## MgC2 (rutile): choice of biaxial strain in the (001) plane for a target mean nearest-neighbour distance

For MgC2 (rutile), the biaxial strain in the (001) plane is varied until the mean nearest-neighbour distance comes within 0.001 Å of 1.552 Å. All runs use PET-OMat-S in UPET 0.3.1. Runs are available only at -0.5, 0, +0.5 and +1 %.

The first calculation is done at 0 %. It gives 1.557 Å. The last result was too high. The choice of the next setting follows from the fact that stretching a crystal usually moves its atoms apart. That setting is -0.5 %. It yields 1.552 Å. The result meets the target within the tolerance. No further runs are needed.